The search covered 8 crystals of three elements, and the aim was an effective hole mass of 0.248 mₑ, within 0.020 mₑ. The effective hole mass was obtained for each candidate in turn with mBEEF in VASP 6.6.1. Previous calculations supplied the minimum direct gap of all candidates, which are set out in the following table.

```
candidate     structure  minimum direct gap (eV)
HfSnS4              I-4                     2.05
HfRhAs     half-Heusler                     0.53
LaInSe3            Pnma                     1.32
TiRhAs     half-Heusler                     1.78
Be4Te3Se          P-4m2                     2.52
ZrRhAs     half-Heusler                     1.50
ZnBeS2            I-42d                     3.95
ScPdP      half-Heusler                     1.24
```

Previous results had indicated that, among crystals of three elements, a larger minimum direct gap usually meant a larger effective hole mass, and candidates were chosen with this in view.

The first candidate was ZrRhAs, whose effective hole mass came out at 0.345 mₑ.

As the value was above the target, LaInSe3 was calculated next, having a smaller minimum direct gap, 1.32 eV. It gave 0.483 mₑ.

With LaInSe3, the search moved away from the target, contrary to the rule of thumb. The minimum direct gap clearly did not account for everything, and the search continued. Since the result was too high, the search moved to HfRhAs, a crystal with a smaller minimum direct gap of 0.53 eV. Its value was 0.247 mₑ.

This crystal was therefore the one sought, and the search ended after three runs.